This search goes through 12 oxygen-doped crystals to find one with a substitution energy of -3.250 eV, within 0.200 eV. The substitution energy is calculated with PBE in Quantum ESPRESSO, one candidate at a time. Here is the distance to the site's neighbours of every candidate, taken from earlier calculations:

```
candidate  crystal structure                                                                defect  mean distance to neighbours (Å)
KAuF4                 I4/mcm                                             O-doped, cell of 24 atoms                             1.90
HfMoC                   P3m1                                             O-doped, cell of 27 atoms                             2.25
GaN                   Cmc2_1  O-doped, +1.5% biaxial strain in the (11-20) plane, cell of 32 atoms                             2.07
TiN                rock salt                                             O-doped, cell of 32 atoms                             2.23
Ca2HN                  P-3m1                                             O-doped, cell of 36 atoms                             2.43
TaMoN                 P4/nmm                                             O-doped, cell of 24 atoms                             2.27
AsH4F                 P6_3mc                                             O-doped, cell of 36 atoms                             0.98
YIn3N4                 Pm-3m                                             O-doped, cell of 32 atoms                             2.44
CaF2                fluorite                                             O-doped, cell of 24 atoms                             2.40
AlGa2AsP2               Imm2                                             O-doped, cell of 30 atoms                             2.27
Si5GeN8                   Pm                                             O-doped, cell of 28 atoms                             1.88
YScGaN3                 P3m1     O-doped, −3% biaxial strain in the (0001) plane, cell of 24 atoms                             2.32
```

What do earlier results for oxygen-doped crystals tell us? Mostly, a larger distance to the site's neighbours goes together with a lower substitution energy, and we will let this guide the choice. We begin with O-doped AlGa2AsP2. Its calculated substitution energy is -1.066 eV. Because the result is too high, we choose O-doped YIn3N4, whose distance to the site's neighbours of 2.44 Å is larger. Its result is -3.314 eV. That value is close enough to the target of -3.250 eV, and this crystal is the one the search was after. It took two runs.